The task is to find which of 9 crystals that contain caesium has a minimum direct gap of 5.806 eV, to within 0.200 eV. The minimum direct gap is calculated for one candidate at a time with HSE06@PBE in GPAW. Structural relaxation was carried out separately, with PBE, prior to these calculations.

The mean atomic mass of each candidate is already known and is listed below.

```
candidate	structure	mean atomic mass (u)
Cs3KAg2Bi2	Pm	133.9
CsNaGeAs2	Ima2	75.7
CsK5S6	Amm2	43.4
CsSnI3	cubic perovskite	126.5
CsYHf2O6	P4/mmm	67.5
Cs3Ag2Cl5	P4/mmm	79.2
CsGeCl3	cubic perovskite	62.4
CsAlBr4	Pnma	79.9
CsAsH2O4	P2_1/m	34.2
```

For crystals that contain caesium, previous results indicate that the minimum direct gap is mostly smaller where the mean atomic mass is higher. The choice of the next candidate follows this trend.

CsYHf2O6 was calculated first and gives 5.048 eV. The value falls short of the target. We therefore moved to CsGeCl3, whose mean atomic mass is lower at 62.4 u, and obtained 1.699 eV. The result for CsGeCl3 does not follow the trend with mean atomic mass, so the mean atomic mass is clearly not all that counts. Next comes CsAsH2O4, chosen for its lower mean atomic mass of 34.2 u because the last result was too low, and it yields 5.799 eV. That matches the target of 5.806 eV, so this is the crystal being looked for.